Looking through crystals that contain potassium for a suitable band gap

This part looks for a crystal among 12 crystals that contain potassium whose band gap is 2.168 eV, with a tolerance of 0.200 eV. Candidates are calculated one after the other with PBEsol, using Elk. A separate method, PBE, was used to relax the crystal structures before these calculations were made. The following table gives the mean atomic mass of all candidates, which is known beforehand.

```
candidate	structure	mean atomic mass (u)
K3BrCl2	P-6m2	44.7
KF	rock salt	29.0
KYS2	R-3m	48.0
RbKSn2O3	R-3m	58.6
K4Ag2AsP	Amm2	59.8
KNbO3	Amm2	36.0
KCu4As2	R-3m	63.3
KCdCl3	cubic perovskite	51.6
KBiO2	R-3m	70.0
KCl	CsCl type	37.3
KMgSb	P4/nmm	61.7
K3I2Br	P-3m1	75.2
```

Earlier results for crystals that contain potassium show that those with a higher mean atomic mass mostly have a lower value of the band gap. This was used to guide the choice of candidates.

1. Starting with RbKSn2O3, the band gap comes out as 1.119 eV.
2. This is too low, so the next candidate has a lower mean atomic mass: KCdCl3, with 51.6 u. It gives 1.643 eV.
3. A straight line through the two latest results points to a mean atomic mass near 44.6 u. The remaining candidate closest to this is K3BrCl2 (44.7 u). The calculation yields 4.201 eV.
4. The last two results give a straight line. The target lies at a mean atomic mass of about 50.2 u. Of the candidates left, KYS2 is closest (48.0 u). It gives 2.246 eV.

This matches the target of 2.168 eV within the tolerance, so the search among the crystals ends here.